Determination of the biaxial strain in the (010) plane required for a target strain normal to the plane in HfZn2SnO6 (P2_1/c)

Calculations at the PBEsol level with VASP were used to find the biaxial strain in the (010) plane for which the strain normal to the plane of HfZn2SnO6 (P2_1/c) equals 2.3 % to within 0.2 %. The search is limited to the values -3, -1.5, +1.5 and +3 %, at which calculations can be performed.

A first run at +3 % gave −2.4 %.

The value obtained so far was too low. Since a crystal that is stretched in a plane usually gets thinner across it, the search moved to +1.5 %, which gave −1.2 %.

Linear estimation from the last two runs gives approximately −2.9 %. The calculation was therefore performed at −3 %, the nearest setting available, and gave 2.4 %.

Agreement within the tolerance was thereby reached after three runs, and the search was ended.